The aim here is to find the shear strain between [100] and [001] that gives Mn2Co3Ni3 (Pmm2) a mean nearest-neighbour distance of 2.414 Å, within 0.002 Å. I ran the calculations with PBEsol in VASP 6.6.1. Runs can be done at 0, +2.25, +4.5 and +6.75 % and at no other setting.

My first run was at 0 %. It gave 2.424 Å. The first run, made at the limit of the available settings, produced a value that was too high. All remaining candidates therefore lay on one side of it, and of these I took +2.25 %, which gave 2.414 Å. Since this lies within the tolerance, no further runs were needed. The search took two runs in total.